Using LDA in GPAW, I calculate the Young's modulus of one candidate at a time until one of 14 crystals that contain indium reaches 273 GPa, within 8 GPa. The following table lists the formation energy for every candidate, as known from earlier calculations.

| candidate | formation energy (eV/atom) |
|---|---|
| Ga3InSb4 (P-4m2) | -0.12 |
| AlGaInAs3 (P3m1) | -0.31 |
| In2SbP (P-4m2) | -0.11 |
| Ti3InC (Pm-3m) | -0.65 |
| YAlIn2N4 (P2/m) | -0.76 |
| GaIn2SbAs2 (I-4m2) | -0.16 |
| AlGaIn2Sb2As2 (Pmm2) | -0.17 |
| GaInP2 (P-4m2) | -0.29 |
| Li2GaInTe4 (I-4) | -0.59 |
| GaInSb2 (P-4m2) | -0.11 |
| AlInO3 (R3c) | -2.60 |
| GaInAsP (R3m) | -0.27 |
| Li2InAg (F-43m) | -0.36 |
| InAsO4 (I4_1/a) | -1.66 |

Within crystals that contain indium, the earlier data show that a higher formation energy usually means a lower Young's modulus. This guides which crystal I look at next.

I start with Li2GaInTe4, whose Young's modulus comes out as 32 GPa. The value falls short of the target, so I move to AlInO3, whose formation energy of -2.60 eV/atom is lower. The calculation gives 274 GPa. With this crystal I have found the one with 273 GPa, after two runs in all.